Which of 15 crystals that contain indium has a Debye temperature of 162.48 K, within 20.00 K? To answer this, r2SCAN calculations are run in the unnamed code on one candidate after another. The volume per atom of each candidate, known from earlier calculations, is listed in the table below.

| candidate | structure | volume per atom (Å³) |
|---|---|---|
| GaInN2 | P-4m2 | 13.37 |
| Al2Ga3InN6 | P31m | 11.63 |
| LaInCu2O4 | C2/m | 15.90 |
| AlInCu2O4 | P-3m1 | 11.75 |
| InP | wurtzite | 25.76 |
| AlIn3P3N | P3m1 | 21.72 |
| In2AsN | P-4m2 | 21.15 |
| In2HgTe4 | I-42m | 36.04 |
| ScInN2 | Cm | 14.91 |
| Cs2InBiBr6 | Fm-3m | 41.16 |
| In3Sb2P | I-4m2 | 31.86 |
| In2CuBiSe2 | I-4m2 | 28.85 |
| Al2In2Sb3As | Amm2 | 30.43 |
| AlGa3In2N6 | P31m | 12.49 |
| GaIn2As2P | P3m1 | 25.67 |

For crystals that contain indium, it is known from earlier results that the volume per atom and the Debye temperature mostly move in opposite directions: those with a larger volume per atom tend to have a lower Debye temperature. This served as a guide in choosing. The first calculation is made for Cs2InBiBr6 and gives 123.97 K. Since the result lies below the target, the next candidate should have a smaller volume per atom. This is In2HgTe4, with 36.04 Å³, and its calculation gives 151.57 K. Since this lies within the tolerance, the crystal in question is the one sought, and the search stops after two runs.